**Searching crystals of space group P3m1 for a target Debye temperature**

Which of these 10 crystals of space group P3m1 has a Debye temperature of 271 K, within 20 K? The Debye temperature is calculated for one candidate at a time with SevenNet-l3i5 in SevenNet.

Earlier calculations give the volume per atom for each candidate:

| candidate | volume per atom (Å³) |
|---|---|
| AlGa3In2P6 | 22.586 |
| AlGa3In2Sb6 | 32.221 |
| AlCoCuIr | 13.020 |
| Si7SnC8 | 11.188 |
| AlGa3In2N6 | 12.963 |
| ZrAlWC | 15.144 |
| LuScAl2O6 | 11.918 |
| Mn4Hg2TeSe5 | 28.504 |
| MgGeN2 | 12.306 |
| GaIn2Sb3 | 34.469 |

The choice is guided by earlier results for crystals of space group P3m1. There, crystals with a larger volume per atom mostly had a lower Debye temperature.

For AlGa3In2N6, the first candidate, the calculation gives 494 K. That is too high, so next is a crystal with a larger volume per atom. This is AlGa3In2P6, at 22.586 Å³, and it gives 350 K. The linear estimate is a volume per atom of about 27.865 Å³. Mn4Hg2TeSe5, whose volume per atom is 28.504 Å³, comes nearest and gives 143 K. The search stops here without a match. Going by the results so far and the rule behind the search, the crystal we want should have a volume per atom between 22.586 Å³ and 28.504 Å³, but none of the untried candidates falls in that range. The closest result was for AlGa3In2P6, at 350 K.